This section determines, by LDA calculations in GPAW, the biaxial strain in the (0001) plane that brings the band gap of ZnSnO3 (R-3) to 1.091 eV within 0.020 eV. All calculations use structures previously relaxed with PBEsol. Only the settings 0, +1, +2 and +3 % can be computed.

The first run, at 0 %, gives 1.321 eV. With +1 %, the next run gives 1.218 eV. This setting was chosen because the first run, made at the outermost available setting, gave a value above the target, which leaves settings on one side only.

Assuming a straight line through the last two results, the target lies near +2.2 %. The run is made at the closest available setting, +2 %, and gives 1.102 eV. The result lies within the tolerance, so the search ends here.